Screening crystals of space group R3m by maximum zone-centre phonon frequency without LO shift

The question is which of 16 crystals of space group R3m has a maximum zone-centre phonon frequency without LO shift of 461.1 cm⁻¹, within 20.0 cm⁻¹. The maximum zone-centre phonon frequency without LO shift is calculated with PET-MAD-S 1.6 in UPET 0.3.1, one candidate at a time.

For reference, the table gives the bulk modulus of all candidates. The numbers are from earlier calculations.

```
candidate	bulk modulus (GPa)
GePb5C2	39.19
TaWCN	286.44
ScTiCN	220.17
Al4Sb3As	54.37
ZnCdSe2	52.90
Mg2ZnHgTe4	38.49
Cd4HgTe5	37.29
Si4Ge7Sn3	63.97
TiAlN2	195.01
ZrHf2Ti2N5	232.84
Al5As2P3	74.82
Zn2Cd2HgS5	62.82
TiWC	230.26
Ba2HF3	51.62
VInC2	144.56
Li2MgGe2Sn	42.84
```

Candidates are chosen with one trend in mind. In earlier results for crystals of space group R3m, those with a higher bulk modulus mostly show a higher maximum zone-centre phonon frequency without LO shift.

Candidate one is ScTiCN. Its calculated maximum zone-centre phonon frequency without LO shift is 704.0 cm⁻¹. This lies above the target. Next is VInC2, whose bulk modulus is lower, at 144.56 GPa. Its result is 799.5 cm⁻¹. VInC2 did not follow the tendency. Its result is further from the target. The bulk modulus is not the whole story, and the search goes on. To bring the value down, we go to a lower bulk modulus. The candidate Cd4HgTe5, at 37.29 GPa, gives 157.2 cm⁻¹. A straight line through the last two results puts the target at a bulk modulus of about 88.04 GPa. Of the crystals left, Al5As2P3 comes nearest, with 74.82 GPa. It gives 465.0 cm⁻¹. The search is complete after four runs. This crystal meets the target.